# Results of the band gap search over crystals that contain aluminium

To find which of 15 crystals that contain aluminium reaches a band gap of 1.3 eV (within 0.1 eV), I calculated candidates one after the other using RPBE+D3 in GPAW. All structures had been relaxed beforehand with PBE.

The mean atomic mass was already known for every candidate, as listed below.

<table>
<tr><th>candidate</th><th>structure</th><th>mean atomic mass (u)</th></tr>
<tr><td>Mg2Al2O5</td><td>P-1</td><td>20.3</td></tr>
<tr><td>Al2GaSb3</td><td>P3m1</td><td>81.5</td></tr>
<tr><td>AlIn5P6</td><td>P3m1</td><td>65.6</td></tr>
<tr><td>AlGa3O6</td><td>Cm</td><td>33.2</td></tr>
<tr><td>AlIn5Sb6</td><td>P3m1</td><td>111.0</td></tr>
<tr><td>LaLuAl2O6</td><td>I-42m</td><td>46.4</td></tr>
<tr><td>AlGa2In2Sb5</td><td>Cm</td><td>100.5</td></tr>
<tr><td>Al2AsP</td><td>Cm</td><td>40.0</td></tr>
<tr><td>AlGa2Bi3</td><td>P6_3mc</td><td>132.2</td></tr>
<tr><td>AlGa2N3</td><td>P6_3mc</td><td>34.7</td></tr>
<tr><td>AlGaInP3</td><td>P3m1</td><td>50.7</td></tr>
<tr><td>Al3Ga2As3P2</td><td>Cm</td><td>50.7</td></tr>
<tr><td>AlGa3AsP3</td><td>Amm2</td><td>50.5</td></tr>
<tr><td>Al3InO6</td><td>R3</td><td>29.2</td></tr>
<tr><td>AlGa2In2As5</td><td>Cm</td><td>77.1</td></tr>
</table>

Among crystals that contain aluminium, a higher mean atomic mass has mostly gone with a smaller band gap in earlier results. That steered which candidate I picked next.

1. First up was AlGa2N3, with a result of 2.4 eV.
2. With the result too high, AlIn5P6 came next because of its higher mean atomic mass (65.6 u). It gave 0.8 eV.
3. With the result too low, AlGaInP3 came next because of its lower mean atomic mass (50.7 u). It gave 1.1 eV.
4. A linear estimate from the last two results gives a mean atomic mass of about 40.8 u. The nearest candidate still left was Al2AsP (40.0 u), which gave 1.5 eV.
5. The last two results, joined by a straight line, point to a mean atomic mass of about 45.4 u. Among those left, LaLuAl2O6 is closest with 46.4 u. Its result was 4.0 eV.
6. Contrary to the rule of thumb, LaLuAl2O6 ended up further from the target, so other things besides the mean atomic mass matter too. To bring the value down, I chose AlGa3AsP3, with a higher mean atomic mass of 50.5 u, and it gave 1.4 eV.

That matches the target of 1.3 eV, so the search among the crystals ended here after six runs.